Reaching a target mean nearest-neighbour distance in Zr5Hf2N7 (C2/m) by varying the biaxial strain in the (010) plane

Which biaxial strain in the (010) plane gives Zr5Hf2N7 (C2/m) a mean nearest-neighbour distance of 2.2570 Å, within 0.0030 Å? We find out by calculation with PBEsol in VASP. Only the settings -2.4, -1.2, 0, +1.2 and +2.4 % are open to us.

The search starts at 0 %, which gives 2.2470 Å. So far the value is too low. We know that stretching a crystal usually moves its atoms apart. The search therefore moves to +1.2 %. The result is 2.2564 Å. That result is close enough to the target of 2.2570 Å. The search stops here.